Among 8 films that contain magnesium, we look for an electron affinity of 4.044 eV, to within 0.030 eV, running PBE+D3 in GPAW 26.7.0 for one candidate after another. Prior to these calculations, PBEsol was used to relax the structures.

The band gap of each candidate is known from earlier calculations, as listed below.

| candidate | crystal structure | film | band gap (eV) |
|---|---|---|---|
| Mg2ZnCdO4(11-20) | P3m1 | 8.3 Å | 1.6 |
| Mg3H2Cl4(100) | I4/mmm | 3.6 Å | 4.1 |
| MgTe(10-10) | P6_3mc | 7.9 Å | 2.0 |
| MgCdSe2(110) | I-42d | 8.5 Å | 2.1 |
| MgGeN2(11-20) | P3m1 | 8.0 Å | 0.9 |
| MgO(110) | rock salt | 17.9 Å | 2.2 |
| MgSiAs2(110) | I-42d | 12.6 Å | 1.0 |
| Mg2AsCl(11-20) | R3m | 6.5 Å | 0.6 |

Among films that contain magnesium, earlier results show that a larger band gap mostly goes with a smaller electron affinity, and the choice follows this.

First up: MgCdSe2(110), with an electron affinity of 3.942 eV. Below target, so the search moves to a smaller band gap: MgTe(10-10) at 2.0 eV gives 3.778 eV. The result for MgTe(10-10) moved away from the target, against the rule of thumb, so band gap is not all that counts. The search goes on. With the value too low, Mg2ZnCdO4(11-20) is tried next for its smaller band gap of 1.6 eV. Result: 4.057 eV. This crystal is the one sought, matching 4.044 eV. The search ends after three runs.